The task is to find a crystal with a minimum direct gap of 3.6 eV among 13 crystals that contain magnesium. A result within 0.1 eV counts. We run PBE in GPAW, one candidate at a time.

Earlier calculations give the volume per atom of each candidate. They are listed below.

| candidate | volume per atom (Å³) |
|---|---|
| Mg3ZnHg2Te6 (P3m1) | 34.3 |
| MgCd3S4 (Amm2) | 25.1 |
| MgTiO3 (R-3) | 10.5 |
| CaMgS2 (R-3m) | 20.5 |
| MgPbSe2 (R-3m) | 25.3 |
| CaMgAsBr (Pmm2) | 33.5 |
| Mg2ZnAsP (P3m1) | 19.5 |
| MgIn2S4 (spinel) | 23.0 |
| MgCuF3 (P2/m) | 13.4 |
| MgSnB2O6 (R-3) | 9.9 |
| MgSiP2 (I-42d) | 21.2 |
| MgHgSe2 (R3m) | 28.8 |
| MgTe (rock salt) | 26.6 |

We can use a trend seen in crystals that contain magnesium. Those with a larger volume per atom mostly have a smaller minimum direct gap.

We start with MgSnB2O6. The result is 3.8 eV. Above the target, so the next candidate should have a larger volume per atom. MgCuF3, at 13.4 Å³, gives 2.2 eV. Draw a straight line through the last two results. It puts the target at a volume per atom of about 10.3 Å³. Of the candidates left, MgTiO3 comes nearest, at 10.5 Å³. It gives 3.6 eV. This crystal is the one we were looking for.